**Search for the pressure that gives BaZrCuO4 (I4mm) a target volume per atom**

The search concerns BaZrCuO4 (I4mm): which pressure gives a volume per atom of 13.21 Å³, within 0.03 Å³? It is carried out with PBEsol in Quantum ESPRESSO. Calculations are possible at 0, 2, 4 and 8 GPa and at no other setting.

First, 2 GPa is tried, giving 13.05 Å³. The value so far is too low. Since pressure lowers the volume per atom, 0 GPa was run next. It gave 13.23 Å³. With this, the target of 13.21 Å³ is matched within the tolerance. The search ends here.